Using r2SCAN in the unnamed code, we will calculate the electronic permittivity of 12 crystals of space group I-4m2 one by one until we find one at 4.11, allowing a deviation of 0.20. Here is the minimum direct gap of every candidate, taken from earlier calculations:

```
candidate   minimum direct gap (eV)
TiSiO4                          2.8
Ga2InP3                         1.6
HfTiO4                          2.9
LuNbSiGeO8                      3.5
BeCd2Se2S                       1.7
AlGa2P3                         2.1
Zr2SiGeO8                       5.5
TiSnO4                          3.1
ZrTiO4                          2.9
TiGeO4                          3.1
AlGa4N5                         2.6
Hf2SiSnO8                       4.2
```

For crystals of space group I-4m2, earlier results show a common pattern: when the minimum direct gap is larger, the electronic permittivity is mostly lower. Let's use that to pick candidates.

First on the list is TiSiO4, which gives an electronic permittivity of 4.59.

That is too high, so next is a crystal with a larger minimum direct gap: TiSnO4, at 3.1 eV. It gives 4.83.

This time the rule of thumb did not hold: TiSnO4 took us further from the target. Clearly the minimum direct gap is not the only factor, so we go on. Because the result is too high, we choose LuNbSiGeO8, whose minimum direct gap of 3.5 eV is larger. Its result is 4.35.

The value lies above the target. A crystal with a larger minimum direct gap is therefore next: Hf2SiSnO8, whose minimum direct gap is 4.2 eV. It gives 4.01.

This crystal matches the target, which ends the search after four runs.